## Finding the strain along [010] under uniaxial stress that gives TiNbN2 (C2/m) a target transverse strain

We want the transverse strain of TiNbN2 (C2/m) to come to -0.43 %, give or take 0.04 %, and we look for the strain along [010] under uniaxial stress that does this. Each run is a PBEsol calculation in Quantum ESPRESSO. Our choice is restricted to -1.5, -0.75, +0.75 and +1.5 %, because these are the only settings at which a run can be done.

The first run, at +0.75 %, gives -0.21 %.

So far the result is too high. We know that a crystal that is stretched in one direction usually shrinks across it, and this tells us which side to move to. The next setting is +1.5 %, and it gives -0.42 %.

This is close enough to -0.43 %, so the search is complete after two runs.